The aim is to find the pressure at which the change in volume per atom of LaB6 (Pm-3m) reaches -1.13 %, to within 0.10 %. Calculations with PBEsol in VASP are used for this. Only the following settings can be calculated: 2, 4, 6 and 8 GPa.

At 8 GPa, the first result is -4.03 %. An extreme setting was tried first and gave too low a value. The remaining options all lie on one side, so 6 GPa comes next: -3.09 %. Drawing a straight line through the last two results gives about 1.8 GPa, so the next run is at 2 GPa, the nearest setting. It gives -1.08 %. The result is close enough to the target, and no further runs are needed.